The question is which of 13 crystals of four elements has a formation energy of −0.396 eV/atom, within 0.090 eV/atom. The formation energy is calculated for one candidate at a time with PBEsol in the unnamed code.

For each candidate, the table below gives the volume per atom obtained in previous calculations.

| candidate | volume per atom (Å³) |
|---|---|
| TiMo2SnTe8 (C2/m) | 27.72 |
| Ga3InAs2N2 (P3m1) | 17.59 |
| ZrHfAsC (P3m1) | 15.79 |
| LaTiAl2O6 (P4/nbm) | 10.05 |
| Ca2FePbO6 (I4/m) | 12.01 |
| Zn4SiGe3O12 (R3) | 9.27 |
| Sn4Te2SeS5 (Cm) | 25.88 |
| AlInCu2O4 (C2/m) | 11.77 |
| ScGaP2O8 (P-4) | 17.20 |
| Zr4AlSiN2 (P-6m2) | 15.59 |
| Ag5BiS4Cl2 (Amm2) | 22.42 |
| SiGeSnN4 (Pm) | 12.89 |
| Zr2TaMoSi4 (Pmm2) | 16.43 |

In earlier results for crystals of four elements, the volume per atom and the formation energy mostly rise together, a larger volume per atom corresponding to a higher formation energy. This trend directs the search.

The first calculation, for ScGaP2O8, yields a formation energy of −2.513 eV/atom. This is too low, so a crystal with a larger volume per atom is taken next: Sn4Te2SeS5, with a volume per atom of 25.88 Å³. It gives −0.325 eV/atom. This crystal is therefore the one sought, and the search ends.